## Finding the strain along [001] under uniaxial stress that gives Cs2MgH2F2 (I4/mmm) a chosen band gap

At what strain along [001] under uniaxial stress does Cs2MgH2F2 (I4/mmm) reach a band gap of 3.70 eV, to within 0.01 eV? Calculations with PBEsol in VASP answer this. Any answer must be taken from the settings that can actually be run, which are -3, -1.5, 0, +1.5 and +3 %.

At 0 %, the first value obtained is 3.61 eV. This is below the target. With only one point, the direction is not yet clear, so we try +1.5 % next, which gives 3.57 eV. On a straight line through the two most recent points, the target would be met at about −3.4 %. The closest available setting, −3 %, gives 3.70 eV. That is within the tolerance, and the search is complete.